For GeSnSeS (P2_1/m), I searched for the biaxial strain in the (001) plane that brings the minimum direct gap to 0.850 eV ± 0.030 eV. All runs used optB88-vdW in VASP. Structural relaxation was done separately, with r2SCAN+rVV10, before these runs. In this setup, runs are possible only at -2, -1, 0, +1 and +2 %.

Starting point: 0 %, result 0.999 eV.

The value is above the target. To find the direction, I tried −1 %, which gave 0.833 eV. The result lies within the tolerance of the target, so no further runs are needed.